The goal is a volume per atom of 11.766 Å³ for Si3SnC4 (Amm2), within 0.010 Å³. The setting varied is the strain along [100] under uniaxial stress. Calculations use PBEsol in VASP. The available settings are limited to -1.6, -0.8, 0, +0.8 and +1.6 %.

The first run is at 0 %. It gives 11.645 Å³. The value so far is too low. Since stretching a crystal usually gives it more volume, the next setting is taken from the side this points to. That setting is +0.8 %. It gives 11.704 Å³. Fitting a straight line to the last two runs gives an estimate of +1.64 %. The run is made at +1.6 %, the nearest available setting. The result is 11.761 Å³. This value lies within the tolerance. The search is complete after three runs.

All runs from this workflow are collected in the following table. They appear in the order of execution.

| strain (%) | volume per atom (Å³) |
|---|---|
| 0 | 11.645 |
| 0.8 | 11.704 |
| 1.6 | 11.761 |